Which of 14 crystals that contain oxygen reaches a maximum zone-centre phonon frequency without LO shift of 501.87 cm⁻¹, within 20.00 cm⁻¹? To answer this, I computed the maximum zone-centre phonon frequency without LO shift of one candidate at a time with PBEsol in SIESTA 5.4.2.

The mean nearest-neighbour distance of every candidate is known from earlier calculations and is given in the following table.

```
candidate          mean nearest-neighbour distance (Å)
ZnCdO2 (P3m1)                                   2.0181
HfNbO4 (I-4m2)                                  2.0392
CaMgO2 (R-3m)                                   2.2279
Ca3SnO (Pm-3m)                                  2.5882
Ag2WO4 (spinel)                                 1.9811
Ba2ZrSnO6 (Fm-3m)                               2.2548
Sc3InO (Pm-3m)                                  2.3864
MgSiO3 (R-3)                                    1.8268
AgO (P4_2/mmc)                                  2.1279
Ca2TaAlO6 (Fm-3m)                               2.0517
KInH2O2 (C2)                                    1.4920
Ba2WPbO6 (I4/m)                                 2.1442
NbMo3O8 (C2/m)                                  1.9733
TiO2 (I4_1/amd)                                 1.9289
```

The choice of candidates was guided by earlier results for crystals that contain oxygen, in which a larger mean nearest-neighbour distance was mostly accompanied by a lower maximum zone-centre phonon frequency without LO shift.

I began with NbMo3O8 and found a maximum zone-centre phonon frequency without LO shift of 722.79 cm⁻¹. With the result too high, I selected Ca2TaAlO6, which has a larger mean nearest-neighbour distance of 2.0517 Å. It yielded 919.80 cm⁻¹. The result for Ca2TaAlO6 moved away from the target, contrary to the rule of thumb, so the mean nearest-neighbour distance is evidently not all that matters. I continued the search nonetheless. Since the result is above the target, the next candidate was CaMgO2, with a larger mean nearest-neighbour distance of 2.2279 Å. This gave 508.03 cm⁻¹. This matches the target of 501.87 cm⁻¹ within the tolerance, so the search ended here after three runs.